Candidate crystals of space group Cmcm for a prescribed maximum zone-centre phonon frequency without LO shift

Out of 15 crystals of space group Cmcm, one is sought whose maximum zone-centre phonon frequency without LO shift equals 792.4 cm⁻¹ within 30.0 cm⁻¹. The maximum zone-centre phonon frequency without LO shift is computed candidate by candidate with MACE-MPA-0+D3(BJ) in MACE. The following table gives the known mean atomic mass of each candidate.

```
candidate  mean atomic mass (u)
CaAgPO4                    34.7
SnPbO3                     74.8
NbAuSe2O7                  50.9
AgCNO                      37.5
NbCuSe2O7                  38.8
NaSbO3                     38.5
MgAgPO4                    32.4
CuBiCl2O                   71.9
CdAgPO4                    45.0
SrAgPO4                    41.5
TiS5                       34.7
AgAuS                     112.3
Lu3NbO7                    66.3
Y3NbO7                     42.9
La3ReO8                    60.9
```

Earlier results for crystals of space group Cmcm show that the mean atomic mass and the maximum zone-centre phonon frequency without LO shift mostly move in opposite directions. This trend guides the choice of candidates.

First, Y3NbO7 is examined. Its maximum zone-centre phonon frequency without LO shift is 872.5 cm⁻¹.

Too high a value calls for a higher mean atomic mass. The candidate CdAgPO4, with 45.0 u, is calculated next and gives 1006.3 cm⁻¹.

With CdAgPO4, the value moved away from the target instead of toward it. The mean atomic mass does not account for everything. The search is continued. Since the result is too high, a candidate with a higher mean atomic mass is chosen. La3ReO8 has a mean atomic mass of 60.9 u and gives 802.4 cm⁻¹.

With this result the sought crystal is found. The search is complete.